The question is which of 9 crystals that contain carbon has a Debye temperature of 661.68 K, within 7.00 K. The Debye temperature is calculated with PET-OMat-S in UPET 0.3.1, one candidate at a time. The following table gives each candidate with its mean atomic mass, known beforehand.

| candidate | mean atomic mass (u) |
|---|---|
| TaSiC2 (R3m) | 58.3 |
| Nb3CN2 (P-6m2) | 53.1 |
| TiTaWC3 (I4mm) | 74.8 |
| Hf2WC3 (I4/mmm) | 96.1 |
| Zr3TaC4 (Pm-3m) | 62.8 |
| WMoC (P3m1) | 97.3 |
| ZrTiVC2 (R3m) | 42.8 |
| Mn4BC (P4/mcc) | 40.4 |
| TaSi3C4 (P3m1) | 39.2 |

Among crystals that contain carbon, a higher mean atomic mass mostly goes with a lower Debye temperature. Earlier results show this. The search uses it as a guide.

First, TaSiC2 is tried. Its Debye temperature is 483.85 K.

Too low. The next pick is TaSi3C4, whose mean atomic mass is lower, at 39.2 u. It gives 657.92 K.

This crystal matches the target of 661.68 K. The search is complete after two runs.